Calculations with GFN1-xTB in tblite are carried out at several settings of biaxial strain in the (0001) plane in order to determine where the minimum direct gap of BN (P6_3/mmc) reaches 3.279 eV, within 0.010 eV. Calculations are available only at the following settings: -0.75, 0, +0.75 and +1.5 %.

An initial calculation at -0.75 % yields 3.418 eV.

With the first run placed at the limit of the range and its value above the target, the choice of direction is fixed. The workflow proceeds to +0.75 %, for which the result is 3.282 eV.

As this lies within the tolerance, the search terminates here.